At which thickness of a film with (100) faces does the band gap of GaAlN2 (P-4m2) reach 1.8 eV, within 0.1 eV? Calculations with r2SCAN+D3(BJ) in the unnamed code answer this. Each run must use one of the following settings: 4.7, 7.9, 11 and 14.1 Å.

The first run, at 7.9 Å, gives 2.3 eV. The result lies above the target, and a single run gives no direction. The run at 14.1 Å gives 2.6 eV. Wrong direction. Switching to the other side, the run at 4.7 Å gives 1.8 eV. The result lies within the tolerance of the target, and the search stops after three runs.

For reference, the runs described above are listed below in the order they were carried out.

| thickness (Å) | band gap (eV) |
|---|---|
| 7.9 | 2.3 |
| 14.1 | 2.6 |
| 4.7 | 1.8 |